Calculations with PBE in GPAW locate the biaxial strain in the (100) plane at which the strain normal to the plane of PtGe2 (Pnnm) comes to 0.717 %, accepting a deviation of 0.090 %. We compute this quantity only at -1, -0.5, +0.5 and +1 %.

The search begins at +0.5 %, which yields −0.512 %.
Because a crystal that is stretched in a plane usually gets thinner across it and the present value is too low, we choose −0.5 % as the next setting. It gives 0.478 %.
Moving further, to −1 %, gives 0.936 %, as the previous step went the right way but stopped short of the target.
The results for −1 % and −0.5 % enclose the target of 0.717 %, but the available settings do not allow a closer approach. The nearest result comes from −1 % and equals 0.936 %. Linear interpolation gives an estimate of about −0.76 % for the target.